## A crystal with a wanted longitudinal speed of sound among crystals that contain silver

Using tblite 0.8.0 and GFN1-xTB, the longitudinal speed of sound of 13 crystals that contain silver is calculated candidate by candidate until one reaches 3.823 km/s within 0.030 km/s.

For each candidate, the volume per atom from earlier calculations is listed here.

| candidate | volume per atom (Å³) |
|---|---|
| AgBr (zinc blende) | 31.627 |
| Ag3BrCl2 (Immm) | 22.852 |
| Ag3AuCl4 (P-43m) | 27.742 |
| Cu3AgBr4 (Pm-3m) | 21.357 |
| CuAg3Br4 (Pm-3m) | 23.927 |
| Ag4Br3Cl (Pm-3m) | 24.371 |
| Ag2BrCl (P4/mmm) | 23.519 |
| Cu3AgCl4 (P-43m) | 22.262 |
| AgBr (rock salt) | 25.133 |
| Ag4Br3Cl (P-43m) | 30.644 |
| CuAgHgI4 (P222) | 36.300 |
| Cu3AgBr4 (P-43m) | 26.087 |
| Ag4BrCl3 (P-43m) | 28.651 |

Here we rely on earlier results for crystals that contain silver, in which a larger volume per atom mostly goes together with a lower longitudinal speed of sound.

A first calculation on Ag3BrCl2 returns 3.452 km/s.

To bring the value up, the next candidate has a smaller volume per atom: Cu3AgBr4 (Pm-3m) (21.357 Å³). It returns 3.828 km/s.

With this crystal the search ends after two runs.